We look for the biaxial strain in the (001) plane that brings the volume per atom of FeCo2WP2 (Pmc2_1) to 11.22 Å³, to within 0.02 Å³, calculating with PBE in VASP. The settings available for the runs were -4.5, -3, -1.5 and 0 %, and no others.

At 0 %, the first calculation gives 11.65 Å³. The value so far is too high. Since stretching a crystal usually gives it more volume, the next setting should lie on the side that corrects this, so we try -1.5 %, which gives 11.48 Å³.

Still short of the target after a step in the right direction, we move on to -3 % and get 11.33 Å³. Drawing a straight line through the last two results, we expect the target at about -4.1 %. The nearest setting we can use is -4.5 %. It gives 11.21 Å³. Since the result now agrees with the target within the tolerance, no further runs are needed.